Problem: at which pressure does the lattice parameter c of TiPbSO2 (P4mm) reach 5.2101 Å, within 0.0500 Å? We answer this with calculations using PW91 in GPAW. Runs are possible only at the settings 0, 5, 10 and 20 GPa.

We begin at 0 GPa. The result is 5.8148 Å.

We have a value that is too high. It is known that pressure usually shortens the lattice parameters. That points the search toward 5 GPa. With 5 GPa we obtain 5.5652 Å.

We draw a straight line through the last two results. It meets the target near 12.1 GPa. We run at 10 GPa, the closest setting, and get 5.2163 Å.

The result agrees with the target 5.2101 Å within the tolerance. We stop after three runs.

The next table summarizes the runs described so far. They are listed in the order in which they were carried out.

| pressure (GPa) | c (Å) |
|---|---|
| 0 | 5.8148 |
| 5 | 5.5652 |
| 10 | 5.2163 |